This search looked for the pressure that gave MoSe2 (P6_3/mmc) a lattice parameter c of 12.21 Å, within 0.02 Å. The lattice parameter c was calculated with LDA, using Quantum ESPRESSO 7.5. We were able to run the calculations at 0, 1, 2 and 4 GPa and at no other settings.

The first run, at 0 GPa, gave 12.71 Å. At this point the value was too high. From physics, pressure usually shortens the lattice parameters. Following this, 1 GPa was run next and gave 12.54 Å. A linear estimate based on the last two runs gave about 2.9 GPa. The run at the nearest available setting, 2 GPa, gave 12.41 Å. A linear estimate from the last two runs put the target at about 3.5 GPa. The closest setting available was 4 GPa, and the run there gave 12.22 Å. As this was close enough to 12.21 Å, the search was finished.